Calculations with PBE+U in VASP, made for one candidate at a time, are to find which of 12 crystals that contain bismuth has a formation energy of -1.686 eV/atom, within 0.030 eV/atom.

The following table gives the known mean atomic mass of every candidate.

| candidate | structure | mean atomic mass (u) |
|---|---|---|
| Ga2Fe2Bi2O9 | Pbam | 54.2 |
| RbV2BiO7 | Pmc2_1 | 46.2 |
| MnFeBi2O6 | P2_1/c | 62.5 |
| Na2Cr3BiO8 | R-3m | 38.5 |
| Li4Co3BiO8 | C2/m | 33.8 |
| Fe2Bi3O7 | Cc | 70.9 |
| Co4B3BiO10 | Cm | 35.4 |
| Mn4B3BiO10 | Cm | 34.5 |
| SmV2BiO8 | I-4m2 | 49.1 |
| Ga2Co2Bi2O9 | Pbam | 54.6 |
| CoNiBi2O6 | C2/c | 63.2 |
| Mn2BiSb2O7 | Cmc2_1 | 56.2 |

For crystals that contain bismuth, previous results indicate that the formation energy is mostly higher where the mean atomic mass is higher. The search uses this to select candidates. The search starts with Ga2Co2Bi2O9, which gives -1.730 eV/atom. The result is too low. The next candidate therefore has a higher mean atomic mass: Mn2BiSb2O7, at 56.2 u, which gives -1.695 eV/atom. It is thus the crystal that was looked for.